Goal: among 9 point defects in crystals that contain sulfur, one with a change in volume per atom of 0.55 %, within 0.10 %. Candidates run one by one with PBE+D3(BJ) in VASP 6.6.1. Distance to the site's neighbours for each candidate, from earlier calculations:

| candidate | crystal structure | defect | mean distance to neighbours (Å) |
|---|---|---|---|
| BiSbS3 | Cm | Hf-doped, cell of 30 atoms | 2.44 |
| Hf3Se5S | P3m1 | Sn-doped, cell of 36 atoms | 2.67 |
| HfSnSeS3 | P3m1 | Nb-doped, cell of 24 atoms | 2.56 |
| ZrWSe2S2 | P3m1 | 12.5% Cl | 2.62 |
| ZrSn2Se5S | P3m1 | Bi-doped, cell of 36 atoms | 2.83 |
| TiSn2SeS5 | P3m1 | P-doped, cell of 36 atoms | 2.59 |
| Pt4TeSe5S2 | Cm | 25% As | 2.54 |
| Sb2S3 | C2/m | Br-doped, cell of 30 atoms | 3.00 |
| NbSnS4 | P-3m1 | 25% Sb | 2.93 |

Earlier results for point defects in crystals that contain sulfur show that those with a larger distance to the site's neighbours mostly have a larger change in volume per atom. This guides the choice.

Start with Bi-doped ZrSn2Se5S. Its change in volume per atom is 0.98 %. This is too high, so a crystal with a smaller distance to the site's neighbours is taken next: Sn-doped Hf3Se5S, whose distance to the site's neighbours is 2.67 Å. It gives 0.48 %. This is the crystal sought, found after two runs.